Search over the pressure for a target volume per atom of CdBi2S4 (I-42d)

The aim was to find the pressure at which the volume per atom of CdBi2S4 (I-42d) reached 24.5 Å³ within 0.3 Å³. This was determined from PBE calculations in VASP. The grid of settings comprised 0, 2, 4, 6 and 8 GPa only.

Starting at 0 GPa, we obtained 27.1 Å³.

The run so far had given a value that was too high. The next setting, 2 GPa, was taken on the side indicated because pressure lowers the volume per atom. It yielded 25.9 Å³.

A straight line through the last two runs reached the target at about 4.3 GPa. The nearest available setting was 4 GPa, which gave 24.6 Å³.

The result met the target of 24.5 Å³ within the tolerance, so no further runs were made.